# Finding the pressure at which MnBi (NiAs type) reaches a target lattice parameter c

To find the pressure that gives MnBi (NiAs type) a lattice parameter c of 5.6611 Å (within 0.0070 Å), I ran a series of MACE-MPA-0 calculations in MACE. Only the following settings can be run: 0, 1.5, 3, 4.5 and 6 GPa.

At 0 GPa the result is 5.6991 Å. Here it helps to recall that pressure usually shortens the lattice parameters. The value is currently too high, so the next run uses 3 GPa and gives 5.6233 Å.

A linear estimate based on the last two runs suggests 1.5 GPa. The closest setting is 1.5 GPa, and the calculation there gives 5.6593 Å. This result is close enough to 5.6611 Å, and the search ends after three runs.

Here are all the runs described above, in the order they were made:

| pressure (GPa) | c (Å) |
|---|---|
| 0 | 5.6991 |
| 3 | 5.6233 |
| 1.5 | 5.6593 |